This search runs through 14 crystals that contain sulfur one by one. It stops at an effective hole mass of 0.23 mₑ, within 0.04 mₑ. All calculations use PBEsol in VASP.

Each candidate has a band gap from earlier calculations. These are listed below.

```json
[
  {"candidate": "ZnIn2S4", "structure": "P-42m", "band gap (eV)": 1.5},
  {"candidate": "Mg6ZnS7", "structure": "R-3m", "band gap (eV)": 1.8},
  {"candidate": "MgZn4CdS6", "structure": "C2", "band gap (eV)": 2.0},
  {"candidate": "HfP2S6", "structure": "Fdd2", "band gap (eV)": 2.3},
  {"candidate": "Li5PS4Cl2", "structure": "Amm2", "band gap (eV)": 2.6},
  {"candidate": "Be3CdSe2S2", "structure": "P3m1", "band gap (eV)": 2.2},
  {"candidate": "ScAgSeS", "structure": "R3m", "band gap (eV)": 1.0},
  {"candidate": "MgZn5S6", "structure": "P3m1", "band gap (eV)": 2.2},
  {"candidate": "CaGeS2", "structure": "R-3m", "band gap (eV)": 1.5},
  {"candidate": "Zn4Cd6TeSe3S6", "structure": "P1", "band gap (eV)": 0.9},
  {"candidate": "Ca4SeS3", "structure": "Pm-3m", "band gap (eV)": 2.1},
  {"candidate": "MgZnCd2Te2S2", "structure": "P1", "band gap (eV)": 1.2},
  {"candidate": "CuCSN", "structure": "P6_3mc", "band gap (eV)": 1.9},
  {"candidate": "Cs2TiAg2S4", "structure": "P4_2/mcm", "band gap (eV)": 1.4}
]
```

Earlier results cover crystals that contain sulfur. In these, the effective hole mass is mostly larger where the band gap is larger. The search uses this as a guide.

First up: Cs2TiAg2S4, with a calculated effective hole mass of 0.58 mₑ.

Too high. Zn4Cd6TeSe3S6, with a smaller band gap of 0.9 eV, comes next. It yields 0.23 mₑ.

This crystal fits the requirement. No further candidates are needed.